Using PBE in VASP, we search for the biaxial strain in the (0001) plane at which Fe5Si3 (P6_3/mcm) has an in-plane stress of −8.7 GPa, to within 0.8 GPa. Calculations are available only at -2, -1, +1 and +2 %.

Starting at +2 %, we obtain 7.7 GPa. The value so far is too high. Since more stretching needs more tensile stress, the next run used −1 %, which gave −4.4 GPa.

Drawing a straight line through the last two results gives about −2.1 % for the target. At −2 %, the nearest setting available, the result is −9.0 GPa. The result meets the target of −8.7 GPa within the tolerance, ending the search after three runs.